This section determines the strain along [100] under uniaxial stress that gives GeO2 (rutile) a maximum zone-centre phonon frequency without LO shift of 834 cm⁻¹, within 1 cm⁻¹, from PBEsol calculations in VASP. The available settings are limited to -1.6, -0.8, 0, +0.8 and +1.6 %.

A first run at 0 % gives a value of 828 cm⁻¹.

The result lies below the target, so we probe -0.8 % to see which way the value moves. This run gives 831 cm⁻¹.

A straight line through the last two runs reaches the target at about -1.60 %. The nearest available setting is -1.6 %, which gives 834 cm⁻¹.

The result meets the target of 834 cm⁻¹ within the tolerance, so the search stops after three runs.